The search ran over 10 crystals of space group P4/mmm, looking for a density of 15.64 g/cm³ within 0.20 g/cm³. Candidates were calculated one after another with LDA in SIESTA.

What we knew going in was the mean atomic mass of each candidate, shown below.

```
candidate	mean atomic mass (u)
MnFe2Co	56.4
TaRh	141.9
CaNb2PbO6	52.9
MgZn3P2S	44.9
Li3Sb	35.6
SrAgO2	56.9
CsZn4AsP2	66.4
Al2Co	37.6
Zr2AuBiO6	68.4
Ba2GaSbO6	56.2
```

The choice was guided by earlier results for crystals of space group P4/mmm, where those with a higher mean atomic mass mostly also had a higher density.

We started with CaNb2PbO6, which gave 6.96 g/cm³. The value was too low. Next came TaRh, a crystal with a higher mean atomic mass (141.9 u), and it gave 15.67 g/cm³. That result met the target, and we were done after two runs.